# A wanted entropy at 298 K for ZrB2 (P6/mmm) by adjusting the share of Zr replaced by Sc

The aim is the share of Zr replaced by Sc at which ZrB2 (P6/mmm) has an entropy at 298 K of 11.7 J/(K·mol of atoms), to within 0.1 J/(K·mol of atoms). Calculations use PET-OMAD-S in UPET 0.3.1. Runs are restricted to 0, 33.3, 66.7 and 100 %, and the search is confined to these settings.

Starting at 100 %, the result is 11.4 J/(K·mol of atoms). The opening run, at the extreme setting, gave a value below the target. That leaves settings on a single side, and 66.7 % came next, with a result of 11.7 J/(K·mol of atoms). Since the result is within the tolerance, the search ends.